## Finding the share of Ga replaced by Al that gives Ga5InN6 (Cm) a target band gap

The question addressed here is what share of Ga replaced by Al gives Ga5InN6 (Cm) a band gap of 2.15 eV, to within 0.07 eV. Each step is a calculation with optB86b-vdW, carried out in VASP. Structures were taken as relaxed with PBEsol prior to the calculations reported here. The available settings are limited to 0, 20, 60, 80 and 100 %.

Starting at 100 %, the value obtained is 2.54 eV.

The first run used a setting at one end of the available range, and its value was too high. Only settings on one side therefore remain, and the next is 60 %, which gives 2.13 eV. The value is accepted, being within the tolerance, and the search ends.